Using PET-OMAD-S in UPET 0.3.1, we looked for the biaxial strain in the (001) plane at which the mean nearest-neighbour distance of Y2O3 (Ia-3) equals 2.211 Å to within 0.001 Å. Only the settings -3, -2, -1 and 0 % are available for runs, so the search is limited to these.

The first run, at 0 %, gives 2.240 Å. Our current value is too high. Physics points the way here: stretching a crystal usually moves its atoms apart. Following that, we moved to −2 % and obtained 2.221 Å.

The linear estimate from the last two runs is about −3.1 %. The closest setting we can use is −3 %, which yields 2.211 Å. The result is within the tolerance, which completes the search after three runs.